**Searching crystals that contain aluminium for a wanted formation energy**

Question: which of 11 crystals that contain aluminium reaches a formation energy of −1.06 eV/atom, to within 0.06 eV/atom? Candidates are run one after another with PBE in VASP.

From earlier calculations, the candidates have the following values of mean nearest-neighbour distance:

```
candidate	structure	mean nearest-neighbour distance (Å)
AlGaIn2As2P2	P1	2.467
AlIn2As3	Cm	2.557
TiAl2Ni	P3m1	2.599
AlCu3	Pmmn	2.585
ZnAl4CdO8	C2/m	1.887
MgAlNi6C2	P4/mmm	2.043
Al5BN6	P3m1	1.813
AlGa3In2Sb6	Cm	2.720
AlGa5N6	R3	1.940
Zn6AlGa3O12	Pm	1.971
Al2HgS4	P-42m	2.331
```

Among crystals that contain aluminium, a larger mean nearest-neighbour distance has mostly gone with a higher formation energy in earlier results, and the search uses that as a guide.

A first calculation for MgAlNi6C2 gives a formation energy of −0.22 eV/atom.

That is too high, so next comes a crystal with a smaller mean nearest-neighbour distance: ZnAl4CdO8, at 1.887 Å. It gives −2.36 eV/atom.

The last two results, joined by a straight line, point to a mean nearest-neighbour distance near 1.982 Å. Of the remaining crystals, Zn6AlGa3O12 fits best (1.971 Å). Its result is −1.70 eV/atom.

After three runs, the search ends without a match. Going by the results so far and the rule behind the search, the crystal we want should have a mean nearest-neighbour distance between 1.971 Å and 2.043 Å, but none of the untried candidates falls in that range. The nearest result was Zn6AlGa3O12's, at −1.70 eV/atom.